### Maximum zone-centre phonon frequency without LO shift among crystals of space group Cm

The aim is to identify, among 15 crystals of space group Cm, a crystal whose maximum zone-centre phonon frequency without LO shift is 443.40 cm⁻¹ within 20.00 cm⁻¹. Calculations with PET-OMat-S in UPET are performed on one candidate at a time. Previous calculations have established the bulk modulus of each candidate, and these values are summarized in the table.

| candidate | bulk modulus (GPa) |
|---|---|
| Ga5As2P3 | 68 |
| Ta2W3MoC6 | 336 |
| Al3Ga3As4P2 | 68 |
| Al5GaInAs7 | 63 |
| Sn4Se3S5 | 35 |
| Ta2NbAsO10 | 134 |
| Ga6SbAs5 | 54 |
| SiSn11 | 36 |
| Al5Cu4Au | 108 |
| HfTi7Si8 | 145 |
| Al2PN | 119 |
| AlGa2In2P5 | 69 |
| Ta2WMo2 | 234 |
| CaCu2SnSe3S | 49 |
| Al6Co2Ni3Cu | 155 |

For crystals of space group Cm, the bulk modulus and the maximum zone-centre phonon frequency without LO shift have been found to rise together in most cases, which informs the selection of the next candidate.

The initial candidate, AlGa2In2P5, gives a value of 407.89 cm⁻¹. This result is too low, so a crystal with a higher bulk modulus is taken next: Al5Cu4Au, whose bulk modulus is 108 GPa. It gives 353.64 cm⁻¹. The result for Al5Cu4Au moved away from the target, contrary to the rule of thumb, which shows that the bulk modulus does not determine the outcome alone. The search continues nonetheless. As the result is too low, HfTi7Si8 is chosen next, its bulk modulus of 145 GPa being higher. It produces 455.57 cm⁻¹. This crystal thus satisfies the condition of the search, which ends here.